PET-MAD-S 1.6 calculations in UPET 0.3.1, one candidate at a time, seek a substitution energy of 1.1 eV (within 0.1 eV) among 11 silicon-doped crystals.

The change in volume per atom of each candidate is known from earlier calculations:

\begin{tabular}{lrrr}
\hline
candidate & crystal structure & defect & change in volume (\%) \\
\hline
Ti5Al2C3 & R-3m & Si-doped, cell of 40 atoms & -0.9 \\
TiTaAlC & P-3m1 & Si-doped, cell of 32 atoms & -1.0 \\
V2AlC & P6\_3/mmc & Si-doped, cell of 32 atoms & -0.7 \\
Al3Ga2P5 & Imm2 & Si-doped, cell of 30 atoms & -0.8 \\
Ga3AsP2 & Cmc2\_1 & Si-doped, cell of 24 atoms & -0.7 \\
Al2SbP & Ima2 & Si-doped, cell of 32 atoms & 0.7 \\
In6SbAs5 & Pm & Si-doped, cell of 24 atoms & -0.5 \\
ZnCu2GeTe4 & I-42m & Si-doped, cell of 32 atoms & -0.6 \\
NaGe3P3 & Pmc2\_1 & Si-doped, cell of 28 atoms & -1.3 \\
GaN & zinc blende & Si-doped, cell of 32 atoms & -1.4 \\
Ag3AsO4 & P-43n & Si-doped, cell of 32 atoms & -2.3 \\
\hline
\end{tabular}

Among silicon-doped crystals, those with a larger change in volume per atom have mostly had a higher substitution energy in earlier results, and the choice of candidates follows this.

For Si-doped Ti5Al2C3, the first candidate, the substitution energy is -0.2 eV. Since the value is too low, the search moves to a larger change in volume per atom: Si-doped In6SbAs5 (-0.5 %), giving 1.5 eV. By a straight line through the last two results, the target lies at a change in volume per atom of about -0.6 %. Si-doped ZnCu2GeTe4 (-0.6 %) is nearest and yields 0.0 eV. Search ended without a match after three runs. From the results and the search rule, the wanted crystal should have a change in volume per atom between -0.6 % and -0.5 %, but no untried candidate falls in that range. Closest result: Si-doped In6SbAs5, at 1.5 eV.